Among 11 crystals of space group R-3m, I searched for the one whose elastic constant C33 is 480.0 GPa, with a tolerance of 10.0 GPa. I calculated the elastic constant C33 for each candidate in turn using optB88-vdW in CP2K 2026.2. The table below lists the volume per atom of each candidate, taken from earlier calculations.

```
candidate,volume per atom (Å³)
SiGe,22.10
LiAlS2,16.04
Bi2Te2Se,34.61
ZrGeN2,13.35
LaTlS2,29.55
SiC,11.09
As2Te2Se,28.05
AgBiO2,19.34
LaTlSe2,32.69
GeSnN2,13.67
Sc2Te2Se,28.07
```

For crystals of space group R-3m, earlier results suggest that the elastic constant C33 is mostly lower when the volume per atom is larger. I used this rule to pick candidates.

For Bi2Te2Se, the first candidate, I got an elastic constant C33 of 33.4 GPa. The value was too low. I therefore picked SiC, with a smaller volume per atom of 11.09 Å³, and got 481.4 GPa. That meets the target of 480.0 GPa within the tolerance, so this is the crystal I wanted, found after two runs.